**Finding the biaxial strain in the (010) plane that gives Pb4Te2SeS (Pmm2) a chosen band gap**

The aim is to find the biaxial strain in the (010) plane at which Pb4Te2SeS (Pmm2) has a band gap of 0.474 eV, within 0.008 eV. The runs use PBE in PySCF. The crystal structures had been relaxed with r2SCAN before these calculations. The possible settings are -1.6, -0.8, 0, +0.8 and +1.6 %. Values between them were not calculated.

A first calculation at 0 % yields 0.428 eV. The result is too low. A second run at -1.6 % shows the direction. It gives 0.320 eV.

The last two runs define a straight line. It meets the target at about +0.68 %. The next run is at +0.8 %, the nearest setting. The result is 0.455 eV. The last step went the right way but not far enough. The next run is at +1.6 %, further on. It gives 0.474 eV. The search ends at +1.6 %. The value there is 0.474 eV, which meets the target.